## Finding the biaxial strain in the (0001) plane at which W4Se5S3 (P3m1) reached a chosen minimum direct gap

Our goal was a minimum direct gap of 0.91 eV, within 0.03 eV, for W4Se5S3 (P3m1). The question was which biaxial strain in the (0001) plane gave this, and we found out by calculation with PBE+D3(BJ) in GPAW 26.7.0. We restricted ourselves to -2, -1, 0, +1 and +2 %, because no calculations could be carried out at any other setting.

We started at 0 % and got 1.06 eV.

The value was above the target, but a single run did not show the direction to move in. We tried -1 % next and got 1.21 eV.

The last two runs defined a straight line, which met the target at about +1.0 %. We chose +1 % as the nearest setting, and it gave 0.93 eV.

This was within the tolerance, so the search stopped here.